A volume per atom of 24.513 Å³, within 0.080 Å³, was sought for AlGa3SbAs3 (P3m1) by varying the biaxial strain in the (10-10) plane. All runs were performed with PBEsol in VASP. Results can be obtained at -2.4, -1.2, 0, +1.2 and +2.4 %, and at no other settings.

The search was begun at 0 %, where 24.293 Å³ was obtained.

Because stretching a crystal usually gives it more volume, a value that is too low indicates on which side the next setting should lie. Accordingly, +1.2 % was tried, with a result of 24.674 Å³.

The search ended without a suitable setting. The target of 24.513 Å³ lies between the results for the neighbouring settings 0 % and +1.2 %, but neither is within the tolerance. The closer of the two is +1.2 %, with 24.674 Å³, and a straight line between the two results reaches the target at about +0.7 %.